The aim of this series of runs is to find the biaxial strain in its plane at which the minimum direct gap of AlGa2In3Se6 (single layer) reaches 1.67 eV, within 0.03 eV. Each run is a PW91 calculation in GPAW. Structural relaxation was done in a separate, earlier step with PBEsol, and the values here were computed on the resulting structures. The settings available for runs are 0, +1.2, +2.4 and +4.8 %, and each run uses exactly one of them.

A first calculation at +2.4 % returns 1.45 eV. Because the value falls short of the target and the right direction cannot be told from a single run, a second run is placed at 0 %, with the result 1.80 eV. A straight line through the last two runs reaches the target at about +0.9 %. The nearest available setting is +1.2 %, and the run there gives 1.66 eV. This meets the target of 1.67 eV within the tolerance, and the search stopped after three runs in total.